### Finding a target formation energy within crystals of four elements

Using PBEsol in Quantum ESPRESSO, I calculate the formation energy of 15 crystals of four elements one at a time until one gives -0.6625 eV/atom within 0.1000 eV/atom.

From earlier calculations, I already have the mean nearest-neighbour distance for every candidate:

```
candidate,structure,mean nearest-neighbour distance (Å)
BaHfSO2,P4/mmm,2.36
Zn3CdTe2S2,Cmm2,2.45
Ti2NbVS8,P2/m,2.36
Sr3ScNbO7,I4mm,2.11
Na2TaNbO6,R3,2.01
KLiTa2O6,Cmmm,2.11
V3W2MoSi3,I4mm,2.59
ScGaIn2N4,R3m,2.23
NiAgPBr,R3m,2.36
Zr3Ta2CrC6,P3m1,2.22
AlGaPt10P2,Pmmm,2.51
Sc4ZnCdO8,F-43m,2.07
SiGeSO3,P1,1.74
ScCd2AsO6,P4/mmm,2.02
La2TaNbO8,C2,1.98
```

My choice was guided by earlier results for crystals of four elements. In these, a larger mean nearest-neighbour distance mostly comes with a higher formation energy.

For BaHfSO2, the first candidate, I get -2.8142 eV/atom.

The result is too low. I move to a larger mean nearest-neighbour distance and try V3W2MoSi3 (2.59 Å), which gives -0.2529 eV/atom.

A linear estimate gives a mean nearest-neighbour distance of about 2.55 Å. The nearest remaining candidate is AlGaPt10P2 with 2.51 Å, and its result is -0.5663 eV/atom.

AlGaPt10P2 meets the target with -0.5663 eV/atom, after three runs.